### Searching among crystals of space group P4/mmm for a wanted formation energy

Using MACE-MPA-0 in MACE, we calculate the formation energy of one candidate at a time, looking among 14 crystals of space group P4/mmm for one that gives -1.86 eV/atom within 0.10 eV/atom.

Before we start, it helps to look at the mean nearest-neighbour distance of each candidate, which is known from earlier calculations.

| candidate | mean nearest-neighbour distance (Å) |
|---|---|
| BaEuTi2O6 | 2.1413 |
| CrAlNi6 | 2.4863 |
| ScGa5Co | 2.5761 |
| Fe5Co3Pt2 | 2.5310 |
| FePd3 | 2.7561 |
| V13Co3 | 2.5474 |
| BaHfAl2O6 | 2.0169 |
| TaSnPb2O6 | 2.1901 |
| LaLuGa2O6 | 2.0833 |
| ZrTi2Pb3O9 | 2.1530 |
| MnAl2Cu | 2.5926 |
| Ca2LiBiO4 | 2.2335 |
| MnNi6Pt | 2.5326 |
| TiCu | 2.7204 |

Earlier results for crystals of space group P4/mmm show that those with a larger mean nearest-neighbour distance mostly have a higher formation energy. We can use this to guide our choice.

Starting with CrAlNi6, we get a formation energy of -0.23 eV/atom. We are above the target, so we go to ZrTi2Pb3O9, whose mean nearest-neighbour distance of 2.1530 Å is smaller. This gives -2.45 eV/atom. From a linear estimate through the last two points, the target lay near a mean nearest-neighbour distance of 2.2416 Å. The nearest candidate left was Ca2LiBiO4, with 2.2335 Å. Its result was -1.92 eV/atom. This is within the tolerance of the target, so this crystal is the one we were looking for.